Target: a band gap of 0.753 eV, within 0.100 eV, among 12 crystals of space group Cm. Each candidate is calculated in turn with PBE in CP2K 2026.2.

Earlier calculations give the formation energy for every candidate, as listed below.

\begin{tabular}{lr}
\hline
candidate & formation energy (eV/atom) \\
\hline
NiIr2RuSi8 & -0.421 \\
Zn8TeSeS6 & -0.774 \\
WMoSi2Ge2 & -0.134 \\
Si3Ge3Sn2 & 0.097 \\
Sb2Te2Se & -0.163 \\
Ba3SrI4O2 & -2.279 \\
Si3Ge2 & 0.022 \\
SnPb2SeS2 & -0.529 \\
La2LuY3O9 & -3.425 \\
Al5GaP5N & -0.612 \\
Si10SnC & 0.214 \\
Al3GaB2N6 & -0.990 \\
\hline
\end{tabular}

Within crystals of space group Cm, the formation energy and the band gap have tended to move in opposite directions: those with a higher formation energy mostly have a smaller band gap. This informs the choice.

1. Sb2Te2Se was calculated first and gives 0.208 eV.
2. Too low. Moving to a lower formation energy, the next candidate is SnPb2SeS2 (-0.529 eV/atom), which gives 0.343 eV.
3. That is too low, so a crystal with a lower formation energy is next: Zn8TeSeS6, with a formation energy of -0.774 eV/atom. It gives 0.745 eV.

Since this crystal fits, the search stops after three runs.